We sought the biaxial strain in the (110) plane at which the strain normal to the plane of SiSnC2 (P-4m2) reaches 2.3 %, within 0.2 %, using PBEsol calculations in VASP. The calculations are limited to -3, -1.5, +1.5 and +3 %.

The first run, at −1.5 %, gave 1.2 %. So far the result is too low. It is known that a crystal that is stretched in a plane usually gets thinner across it. The search therefore moves to −3 %. There the value is 2.4 %. The target of 2.3 % was met at −3 %, with 2.4 %, after two runs. Interpolating between the runs, exactly 2.3 % would be reached at about −2.88 %.